On the biaxial strain in the (100) plane required for a given band gap of ZnAlInTe2S2 (C2)

To find the biaxial strain in the (100) plane at which ZnAlInTe2S2 (C2) has a band gap of 1.446 eV (within 0.006 eV), I ran a series of r2SCAN calculations in GPAW 26.7.0. The available settings are limited to -1.6, -0.8, 0, +0.8 and +1.6 %, so the answer has to be taken from among these.

At 0 %, the calculation gives 1.399 eV. Too low, but with only one run the direction is unknown. A run at −0.8 % gave 1.425 eV. Drawing a straight line through the two most recent points puts the target near −1.45 %, so the next run is at −1.6 %, the closest setting available, and it yields 1.447 eV. This lies within the tolerance, so the search ends here.